At which pressure does the density of VWO5 (I4mm) come to 4.61 g/cm³, within 0.01 g/cm³? We determine this with PBEsol in VASP 6.6.1. Only the settings 0, 2.5, 5 and 7.5 GPa are open to calculation.

The first run, at 0 GPa, gives 4.53 g/cm³. The value so far is too low. Since pressure raises the density, the next run moves to 5 GPa, which gives 4.69 g/cm³.

The last two runs, joined by a straight line, point to about 2.5 GPa. At 2.5 GPa, the nearest available setting, the result is 4.61 g/cm³. With this value inside the tolerance, no further run is needed.

The following table summarises all of these runs in the sequence in which they are carried out.

| pressure (GPa) | density (g/cm³) |
|---|---|
| 0 | 4.53 |
| 5 | 4.69 |
| 2.5 | 4.61 |